# Finding the biaxial strain in the (0001) plane for a target density in CdH2O2 (P-3m1)

At which biaxial strain in the (0001) plane does the density of CdH2O2 (P-3m1) come to 4.905 g/cm³, within 0.008 g/cm³? This is answered with calculations in VASP, using PBE+D3(BJ). Runs can be carried out at -1, 0, +1 and +2 % and at no other settings.

A first calculation at +1 % yields 4.798 g/cm³. At this point the value is too low. The relevant fact is that stretching a crystal usually lowers its density. This points to -1 % as the next setting. The run gives 4.910 g/cm³. The result falls inside the tolerance. The search is complete.